# Looking for a crystal with a chosen maximum atomic spin moment among crystals that contain chromium

Among 12 crystals that contain chromium, I searched for the one whose maximum atomic spin moment is 0.5 μB, with a tolerance of 0.1 μB. I calculated the maximum atomic spin moment for each candidate in turn using PBEsol in GPAW 26.7.0.

The table below lists the volume per atom of each candidate, taken from earlier calculations.

```json
[
  {"candidate": "MnCrB8", "structure": "C2/m", "volume per atom (Å³)": 7.26},
  {"candidate": "Ti3CrN4", "structure": "Pm-3m", "volume per atom (Å³)": 9.13},
  {"candidate": "Rb3CrBr6", "structure": "I4/mmm", "volume per atom (Å³)": 38.95},
  {"candidate": "MnCrP8", "structure": "C2", "volume per atom (Å³)": 14.63},
  {"candidate": "Ti2TaCrC2", "structure": "P6_3/mmc", "volume per atom (Å³)": 12.19},
  {"candidate": "Ti4NbCrN6", "structure": "P-3m1", "volume per atom (Å³)": 9.36},
  {"candidate": "VCrS4", "structure": "Cmmm", "volume per atom (Å³)": 16.63},
  {"candidate": "MnCrB8", "structure": "P2/m", "volume per atom (Å³)": 7.18},
  {"candidate": "CrPt5", "structure": "Cmmm", "volume per atom (Å³)": 14.62},
  {"candidate": "Rb3CrCl6", "structure": "I4/mmm", "volume per atom (Å³)": 32.72},
  {"candidate": "VCrBi2", "structure": "P-3m1", "volume per atom (Å³)": 21.74},
  {"candidate": "Ti2CrN3", "structure": "Immm", "volume per atom (Å³)": 9.04}
]
```

Earlier results for crystals that contain chromium show that those with a larger volume per atom mostly have a larger maximum atomic spin moment. I used this to guide my choice. The search started with Ti2CrN3, whose maximum atomic spin moment turned out to be 2.0 μB. The value was too high. I therefore picked MnCrB8 (P2/m), with a smaller volume per atom of 7.18 Å³, and got 0.5 μB. I took this crystal as the answer, having made two runs.